To find the share of In replaced by Al for which the mean nearest-neighbour distance of GaIn3Te2Se2 (C2) is 2.661 Å (within 0.006 Å), I ran a series of AM05 calculations in SIESTA. Only 0, 33.3, 66.7 and 100 % can be used as settings.

Starting at 100 %, I obtain 2.647 Å. The value from the first run, taken at an end of the range, was too low. The settings left to try all lie on the same side of it. Of these, 66.7 % is next, with a result of 2.664 Å. That is close enough to the target of 2.661 Å, and no further runs were needed.